For TlBiS2 (R-3m), which pressure gives a change in volume per atom of -1.078 %, to within 0.100 %? Calculations with r2SCAN, run in GPAW, will tell us. Calculations are possible at 0.5, 1, 1.5 and 2 GPa, but not at any setting in between.

A first run at 1 GPa yields -2.061 %. Since the value is too low and one run cannot indicate the direction, we try 1.5 GPa next. This gives -3.012 %. A linear estimate from the last two runs puts the target at about 0.48 GPa. The nearest setting we can use is 0.5 GPa, giving -1.060 %. That is within the tolerance, so the search finishes after three runs.